Screening films that contain tellurium by electron affinity

Target: an electron affinity of 4.05 eV, within 0.05 eV. Candidates: 10 films that contain tellurium. Method: LDA in VASP, one calculation per candidate. Here is the band gap for each candidate, taken from earlier calculations.

```
candidate,crystal structure,film,band gap (eV)
Ge2SnTe2Se(11-20),P3m1,6.2 Å,0.288
GeSnTe2(010),Cm,8.5 Å,0.422
CaTe(110),rock salt,8.9 Å,1.398
Pb3TeSeS(11-20),P3m1,4.3 Å,1.410
Bi2TeO2(100),I4/mmm,7.9 Å,0.501
MgTe(10-10),NiAs type,14.7 Å,1.226
BaTe(110),–,"10 Å, Ba at the surface",1.414
Be2Cd2HgTe5(11-20),R3m,8.6 Å,1.454
Sb4Te3Se3(010),Cm,4.1 Å,1.189
CdPbTe2(11-20),R-3m,8.7 Å,0.370
```

Earlier results for films that contain tellurium show that those with a larger band gap mostly have a smaller electron affinity, which helps guide the choice.

First up is Pb3TeSeS(11-20), which gives 3.56 eV. Too low, so the next pick has a smaller band gap. That is Sb4Te3Se3(010), at 1.189 eV, and it comes out at 3.81 eV. Below target. Next is Bi2TeO2(100), chosen for its smaller band gap (0.501 eV), and it gives 3.95 eV. That is too low, so a crystal with a smaller band gap is next: GeSnTe2(010), whose band gap is 0.422 eV. It gives 4.26 eV. The results so far, together with the search rule, narrow the wanted band gap to between 0.422 eV and 0.501 eV. Unfortunately, no candidate left to try falls there, so the search ends here. The closest value we saw was 3.95 eV, for Bi2TeO2(100).